The task: find among 9 crystals that contain vanadium one whose longitudinal speed of sound is 8.548 km/s, within 0.100 km/s. I worked through the candidates one at a time with SevenNet-l3i5 in SevenNet. Earlier calculations already give the mean nearest-neighbour distance of each candidate, and I have collected them in the table below.

```json
[
  {"candidate": "VFeSb", "structure": "half-Heusler", "mean nearest-neighbour distance (Å)": 2.5060},
  {"candidate": "HfNb2V2N5", "structure": "I4mm", "mean nearest-neighbour distance (Å)": 2.1043},
  {"candidate": "TiVPb2O6", "structure": "P4/mmm", "mean nearest-neighbour distance (Å)": 2.1251},
  {"candidate": "TiTaV2C4", "structure": "P2/m", "mean nearest-neighbour distance (Å)": 2.1230},
  {"candidate": "Nb3VO8", "structure": "Pmmm", "mean nearest-neighbour distance (Å)": 2.0184},
  {"candidate": "HfV3N4", "structure": "P4/mmm", "mean nearest-neighbour distance (Å)": 2.0558},
  {"candidate": "VMnN2", "structure": "R-3m", "mean nearest-neighbour distance (Å)": 2.0546},
  {"candidate": "VGaSi2O8", "structure": "I-4m2", "mean nearest-neighbour distance (Å)": 1.6912},
  {"candidate": "TiV3Co2Pd2Si4", "structure": "Pm", "mean nearest-neighbour distance (Å)": 2.3741}
]
```

Earlier results for crystals that contain vanadium show that those with a larger mean nearest-neighbour distance mostly have a lower longitudinal speed of sound, and I used this to guide my choice.

I began with Nb3VO8 and got 6.979 km/s.

The result is below the target, so I picked VGaSi2O8, whose mean nearest-neighbour distance is smaller at 1.6912 Å. It gives 8.554 km/s.

That value is what I was looking for, so the search ends with this crystal.